The question addressed here is which biaxial strain in the (100) plane yields a minimum direct gap of 0.47 eV for Sc2Se3 (Pnma), within 0.01 eV. It is answered by r2SCAN calculations in VASP. The set of settings for which runs are possible is limited to -2, -1, 0, +1 and +2 %.

The initial run is performed at 0 % and gives 0.51 eV. A second run is required because the first value lies above the target and a single point does not indicate the direction. At +1 %, 0.53 eV is obtained. A straight line through the last two results reaches the target at about -2.0 %. The nearest available setting, -2 %, gives 0.43 eV. The last two runs define a straight line that meets the target near -0.8 %. The closest setting that can be used is -1 %, which gives 0.47 eV. This is within the tolerance of the target, 0.47 eV, and the search was ended after four runs.

A complete list of the runs, arranged in the sequence in which they were carried out, is given in the table below.

| strain (%) | minimum direct gap (eV) |
|---|---|
| 0 | 0.51 |
| 1 | 0.53 |
| -2 | 0.43 |
| -1 | 0.47 |